This search looks among 11 crystals of space group Cm for one whose maximum zone-centre phonon frequency without LO shift is 690.3 cm⁻¹ within 20.0 cm⁻¹, calculating candidates one by one with MACE-MPA-0 in MACE 0.3.16.

For each candidate, the mean atomic mass is already available, as shown in the following table.

| candidate | mean atomic mass (u) |
|---|---|
| Ti2CuW2 | 105.4 |
| ScGa2InO6 | 39.5 |
| YAl2Ga2InP6 | 48.6 |
| W5Si6Ge4 | 91.9 |
| In6AsP5 | 76.6 |
| Mg2ZnCdTe4 | 92.1 |
| TaW2Si5Ge | 84.6 |
| ZrSi3Ge2C2 | 43.1 |
| MgInAgSe3 | 80.7 |
| MgZnCdO3 | 41.7 |
| FeCoPd2 | 81.9 |

The choice of candidates was guided by earlier results for crystals of space group Cm, in which a higher mean atomic mass mostly came with a lower maximum zone-centre phonon frequency without LO shift.

The search starts with TaW2Si5Ge, for which the maximum zone-centre phonon frequency without LO shift is 372.1 cm⁻¹. This is too low, so a crystal with a lower mean atomic mass comes next: MgZnCdO3, whose mean atomic mass is 41.7 u. It gives 498.4 cm⁻¹. The value falls short of the target, so the next candidate has a lower mean atomic mass. This is ScGa2InO6, with 39.5 u, and it gives 681.3 cm⁻¹. Its value matches the target of 690.3 cm⁻¹ within the tolerance, so this crystal is the one the search was looking for.